To find which of 10 crystals of space group Cm that contain arsenic reaches a mean nearest-neighbour distance of 2.5583 Å within 0.0200 Å, the candidates are calculated one by one with LDA in CP2K.

Listed below is the mean atomic mass of each candidate, which is already known.

| candidate | mean atomic mass (u) |
|---|---|
| AlGaIn3As3P2 | 72.8 |
| In3SbAs2 | 102.7 |
| GaIn5As3P3 | 80.1 |
| Ga3AlAs4 | 67.0 |
| Al5InAs2N4 | 38.0 |
| AlIn2AsN2 | 59.9 |
| GaIn5As3N3 | 75.9 |
| Ga3InSb3As | 95.5 |
| YAl2Ga2InAs6 | 70.6 |
| GaInAs2 | 83.6 |

Among crystals of space group Cm that contain arsenic, a higher mean atomic mass has mostly gone with a larger mean nearest-neighbour distance in earlier results, and the choice of candidates follows this.

For GaInAs2, the first candidate, the mean nearest-neighbour distance comes out as 2.4768 Å. With the value too low, Ga3InSb3As follows, having a higher mean atomic mass of 95.5 u. It gives 2.5607 Å. Here the tolerance is met, and this crystal is the one that was looked for.